Calculations with PET-OMat-S, run in UPET, are used to find the share of Si replaced by Ge that gives LiGaSi (half-Heusler) a mean nearest-neighbour distance of 2.576 Å within 0.003 Å. Only the settings 0, 25, 50, 75 and 100 % are available for runs.

The search begins at 0 %, with a result of 2.545 Å. Since the first run was made at an extreme setting and returned a value that was too low, the search can continue in one direction only. The next run used 25 % and gave 2.549 Å. Going further in the same direction, to 75 %, gives 2.576 Å. This value meets the tolerance, and no further runs are needed.

The table below records each run in the order performed.

```
share replaced (%)	mean nearest-neighbour distance (Å)
0	2.545
25	2.549
75	2.576
```